For CaO (rock salt), we look for the shear strain between [110] and [001] at which the band gap equals 3.25 eV to within 0.01 eV. Each run uses LDA in CP2K 2026.2. We can run the calculation at 0, +1.8, +3.6 and +5.4 %, but not at any other setting.

A first run at 0 % yields 3.37 eV. Run one was made at the edge of the available settings. Its value was too high, which leaves settings on one side only. Setting +3.6 % comes next and gives 3.30 eV.

From the last two runs, a linear estimate gives +6.2 %. At +5.4 %, the closest available setting, the result is 3.25 eV. This is within the tolerance, so the search stops here.